Question: which of 9 crystals that contain germanium has a minimum direct gap of 1.1 eV, within 0.1 eV? We calculate the minimum direct gap one candidate at a time, using PBEsol in Quantum ESPRESSO 7.5.

The table below gives the known mean atomic mass of each candidate.

| candidate | structure | mean atomic mass (u) |
|---|---|---|
| TiGe2SnO8 | Cmmm | 37 |
| ZrSi2GeO8 | C2/m | 29 |
| GeSiC2 | P3m1 | 31 |
| GeSnO4 | Pnc2 | 43 |
| SiGeSn2O8 | Imm2 | 39 |
| SiGe6O8 | P6_3mc | 39 |
| MgAg2GeS4 | I-4 | 55 |
| Zr2SiGeO8 | Pmm2 | 34 |
| Si2Ge3PbN8 | C2 | 42 |

We pick candidates using earlier results for crystals that contain germanium. In that group, a higher mean atomic mass mostly means a smaller minimum direct gap. First up is SiGeSn2O8, with a minimum direct gap of 1.7 eV. Since the value is too high, we look for a higher mean atomic mass. GeSnO4 has 43 u. It gives 1.4 eV. Too high. We move to a higher mean atomic mass and try MgAg2GeS4 (55 u). The result is 1.1 eV. This crystal meets the target of 1.1 eV within the tolerance. We stop here, after three runs.